**Candidate search for a specified maximum instantaneous d-shell moment among crystals that contain rhodium**

Among 10 crystals that contain rhodium, a crystal with a maximum instantaneous d-shell moment of 2.6 μB, within 0.1 μB, was sought. Candidates were calculated one after another using PBEsol+DMFT in w2dynamics. Before these calculations, the structures had been relaxed with PBEsol. DMFT describes the paramagnet at 600 K. Values of maximum lasting d-shell moment for each candidate, taken from earlier calculations, were as follows.

| candidate | max. lasting moment of a d shell (μB) |
|---|---|
| Co2NiRh (Pmm2) | 0.91 |
| Zr3Al3PdRh2 (P-62m) | 0.02 |
| RhAsTe (P2_13) | 0.04 |
| Fe7RhRe4Si4 (P-43m) | 1.38 |
| LaRh2Ge2 (I4/mmm) | 0.07 |
| MnGaNiRh (Pmmm) | 3.71 |
| Li2GaRh (F-43m) | 0.03 |
| MnRh2Si (I4/mmm) | 3.77 |
| FeRh2Se4 (P-1) | 1.34 |
| MnInNiRh (Pmmm) | 3.83 |

In earlier results for crystals that contain rhodium, a larger maximum instantaneous d-shell moment was mostly found where the maximum lasting d-shell moment was larger. This trend guided the search.

The first calculation, for LaRh2Ge2, gave 1.2 μB. The value was too low. The search moved to a larger maximum lasting d-shell moment with Fe7RhRe4Si4 (1.38 μB), which gave 2.0 μB. The result was below the target, so the next candidate had a larger maximum lasting d-shell moment. This was MnGaNiRh (3.71 μB), which gave 3.8 μB. The search ended without a match. Based on the results so far and the rule that guided the search, the wanted crystal was expected to have a maximum lasting d-shell moment between 1.38 μB and 3.71 μB, but none of the untried candidates fell in that range. The closest result was that of Fe7RhRe4Si4, at 2.0 μB.